Aim: find the thickness of a film with (11-20) faces at which ZrHfN2 (P-6m2) has a density of states near the Fermi level of 0.553 states/eV per atom, within 0.005 states/eV per atom, using PBE in Quantum ESPRESSO 7.5. Calculations can be done at 4.8, 6.3, 7.9 and 9.5 Å and at no other settings.

Starting at 9.5 Å gives 0.507 states/eV per atom.

The opening run took the outermost setting and fell short of the target. This leaves a single direction open. Moving to 7.9 Å gives 0.538 states/eV per atom.

The step helped but was too small, so 4.8 Å is tried next and gives 0.663 states/eV per atom.

The target lies between the results at 4.8 Å and 7.9 Å, so the next run is at 6.3 Å, between them: 0.551 states/eV per atom.

This meets the target of 0.553 states/eV per atom within tolerance, and no further runs are needed.